**Picking a crystal from crystals that contain oxygen by its density**

Which of 12 crystals that contain oxygen has a density of 5.38 g/cm³, within 0.20 g/cm³? We calculate the density one candidate at a time with mBEEF in VASP.

Below, each candidate appears with its mean atomic mass, which is already known.

```
candidate  structure  mean atomic mass (u)
Al2CO          P-4m2                    20
La3YO          Pm-3m                   104
MgFeO2        P4/mmm                    28
MgTi2O5         Cmcm                    25
MgSc2HfO6         R3                    39
HfNbO4       P-42_1m                    56
LaSO            Cmce                    62
TiSiO4         I-4m2                    23
TaNbGa2O8         P2                    45
SrEuTi2O6      I-42m                    43
AgAuO2          R-3m                    84
BaCaTa2O6     P4/mmm                    64
```

Earlier results for crystals that contain oxygen show that those with a higher mean atomic mass mostly have a higher density. We use this to guide the choice.

For AgAuO2, the first crystal calculated, the density is 9.14 g/cm³. The last value is too high. A lower mean atomic mass points to MgFeO2, at 28 u, which gives 4.86 g/cm³. From the last two results, a linear estimate places the target at a mean atomic mass of about 35 u. Among the candidates left, MgSc2HfO6 with 39 u is nearest. It gives 5.55 g/cm³. The result is close enough to 5.38 g/cm³, so we have found the crystal we were after.